The question considered here is which of 13 films that contain germanium reaches a work function of 4.0 eV to within 0.1 eV. Calculations in Quantum ESPRESSO 7.5 with PBEsol address it, candidate by candidate.

Values of the mean nearest-neighbour distance, obtained in earlier calculations, are available for all candidates and are given below.

| candidate | crystal structure | film | mean nearest-neighbour distance (Å) |
|---|---|---|---|
| NiGe(010) | Pnma | 5.2 Å | 2.310 |
| TiGe2(001) | Fddd | 8.7 Å | 2.610 |
| GeC(001) | rock salt | 6.5 Å | 2.147 |
| Pd2SiGe(100) | Pmn2_1 | 7.0 Å | 2.408 |
| Si3Ge5C2(11-20) | R3m | 7.2 Å | 2.117 |
| TiPdGe(10-10) | P-62m | 18.9 Å | 2.538 |
| NiPd2RuGe2(001) | P-4m2 | 19.2 Å | 2.454 |
| HfCuGe(001) | I4/mmm | 20.0 Å | 2.594 |
| Fe3Ge(111) | Cu3Au type | 6.2 Å | 2.490 |
| Hf3Ge2(100) | P4/mbm | 3.6 Å | 2.734 |
| CoPdGe2(100) | Pmn2_1 | 10.2 Å | 2.345 |
| VGe2B(11-20) | P3m1 | 7.2 Å | 2.103 |
| PdPtSiGe(100) | Pmn2_1 | 5.4 Å | 2.405 |

As earlier results for films that contain germanium show, those with a larger mean nearest-neighbour distance mostly have a smaller work function, and this relationship informs the order in which candidates are examined.

The calculation for PdPtSiGe(100), taken first, gives 4.7 eV. This value is too high, so a crystal with a larger mean nearest-neighbour distance is considered next: Hf3Ge2(100), whose mean nearest-neighbour distance is 2.734 Å. It gives 4.0 eV. The deviation from the target lies within the tolerance. This crystal is accordingly the one sought, found after two runs.